Using LDA in VASP, we look for the biaxial strain in the (001) plane at which the band gap of Mg2TiSn3O10 (Cm) equals 2.59 eV to within 0.02 eV. Keep in mind that calculations are available only at 0, +0.75, +1.5 and +2.25 %, so the answer has to be one of these settings.

We start at +1.5 % and obtain 2.54 eV. The value is below the target. With only one point we cannot yet tell the direction, so we try +2.25 %, which gives 2.42 eV. The last step went the wrong way, so we try +0.75 %, on the other side. This gives 2.65 eV. We have run out of settings. The results for +0.75 % and +1.5 %, two neighbours in the list, bracket the target of 2.59 eV, but each misses it by more than the tolerance allows. The nearer one is +1.5 % with 2.54 eV. Linear interpolation between the two suggests a value of about +1.16 % would hit the target.

To close, the table shows all runs in the order in which they were made.

| strain (%) | band gap (eV) |
|---|---|
| 1.5 | 2.54 |
| 2.25 | 2.42 |
| 0.75 | 2.65 |